Setting the mean nearest-neighbour distance of AlIn2AsP2 (P3m1) by pressure

We need the pressure that brings the mean nearest-neighbour distance of AlIn2AsP2 (P3m1) to 2.4685 Å, within 0.0010 Å. Runs are made with PBE in Quantum ESPRESSO. The calculations cover 0, 0.5, 1 and 2 GPa. No other settings are available.

We begin at 0.5 GPa and get 2.4858 Å. The last result was too high. The next step follows because pressure usually brings the atoms closer together. It is 2 GPa, which gives 2.4684 Å.

This is within the tolerance. The search ends after two runs. By interpolation, the setting for exactly 2.4685 Å is about 1.991 GPa.